Finding the strain along [0001] under uniaxial stress that gives NbB2 (P6/mmm) a wanted transverse strain

The question is which strain along [0001] under uniaxial stress gives NbB2 (P6/mmm) a transverse strain of 0.6 %, allowing a deviation of 0.1 %. I answer it with VASP, at the PBEsol level. Calculations can be done at -2, -1, +1 and +2 % and at no other settings.

The run at -1 % comes first and gives 0.3 %. The value so far is too low. Since a crystal that is stretched in one direction usually shrinks across it, I move to -2 %, which gives 0.6 %. The result falls inside the tolerance, and I stop the search at this point.